# TiSi (Pnma): setting the mean nearest-neighbour distance by means of the biaxial strain in the (001) plane

A search was made for the biaxial strain in the (001) plane at which the mean nearest-neighbour distance of TiSi (Pnma) equals 2.4715 Å to within 0.0010 Å, using PBEsol as implemented in the unnamed code. Only the settings 0, +1, +2 and +3 % can be examined, as the runs are restricted to these values.

At 0 %, the initial run yields 2.4674 Å. Because stretching a crystal usually moves its atoms apart, a result that is too low points to the side of the range where +1 % lies, and the run at that setting gave 2.4740 Å. The search thus closes without a match. The results at 0 % and +1 % lie on either side of the target of 2.4715 Å, with +1 % the nearer at 2.4740 Å, but neither is within the tolerance. Joining the two results by a straight line puts the target at approximately +0.6 %.